Goal: a density of 1.70 g/cm³ (within 0.01 g/cm³) for H17C20N2ClO4 (P1), to be reached by adjusting the pressure. All runs used PET-OMat-S+D3(BJ) in UPET 0.3.1. Runs were possible only at 0, 1.5, 3 and 4.5 GPa.

Run 1 was made at 0 GPa and gave 1.48 g/cm³.

Result too low. Because pressure raises the density, the search moved to 3 GPa, which returned 1.70 g/cm³. That met the target within the tolerance. The search was closed after two runs.